Our question: among 10 crystals that contain phosphorus, which one has a band gap of 2.474 eV, to within 0.080 eV? Each candidate is calculated separately with LDA in VASP. The structures used here were relaxed beforehand with HSE06, another method. Before starting, it helps to list what we already know: the mean atomic mass of every candidate.

```
candidate	structure	mean atomic mass (u)
Al3AgAsPTe2	I2_12_12_1	69
Ca2PN3	Cmce	26
CdP2	Pna2_1	58
Na4P3C4N	Fmm2	21
LaZnPO	P4/nmm	63
Al3AgP2Te2	P-4m2	63
Al2AsP	Pmn2_1	40
Na4P3C4N	Pmm2	21
Na4P3C4N	Amm2	21
CdGeP2	I-42d	62
```

For crystals that contain phosphorus, earlier results suggest that a higher mean atomic mass usually goes with a smaller band gap. This helps us decide which candidate to try.

1. Our first calculation is for Al3AgP2Te2, with a result of 0.507 eV.
2. To bring the value up toward the target, we try Na4P3C4N (Fmm2), with a lower mean atomic mass of 21 u. The result is 2.444 eV.

This is within the tolerance of the target, so this crystal is the one we were looking for.